Problem: for Pt (Pm-3m), which volume per atom brings the pressure to 4 GPa within 1 GPa? Each trial is a BLYP calculation in VASP. We may compute the crystal at 17.67, 18.439, 19.207, 19.975, 20.742 and 21.512 Å³ and at no other setting.

A first run at 19.207 Å³ yields 1 GPa. Because a smaller volume means a higher pressure, a result that is too low calls for 17.67 Å³ next. It gives 17 GPa. The results at 17.67 Å³ and 19.207 Å³ bracket the target. The next run is at 18.439 Å³, in between, and gives 8 GPa. No setting meets the tolerance. The target 4 GPa lies between the results for the neighbours 18.439 Å³ and 19.207 Å³, but neither is close enough. The nearer is 19.207 Å³, with 1 GPa, and a straight line between the two reaches 4 GPa at about 18.88 Å³.